# Search over biaxial strain in the (10-10) plane for a chosen minimum direct gap of CaCdC2O6 (R-3)

Question: at which biaxial strain in the (10-10) plane does the minimum direct gap of CaCdC2O6 (R-3) reach 4.306 eV, within 0.005 eV? Answered with PBEsol calculations in VASP. Runs are limited to 0, +0.5, +1 and +1.5 %.

The first run, at 0 %, gives 4.336 eV. The first run used a setting at one end of the available range, and its value came out too high. Only settings on one side remain, so the next run uses +1 %. It gives 4.279 eV. From a linear estimate, the target lies at about +0.53 %. Running the nearest setting, +0.5 %: 4.309 eV. This is within the tolerance, so the search ends.

All runs described above are listed below in the order in which they were made.

```
strain (%)	minimum direct gap (eV)
0	4.336
1	4.279
0.5	4.309
```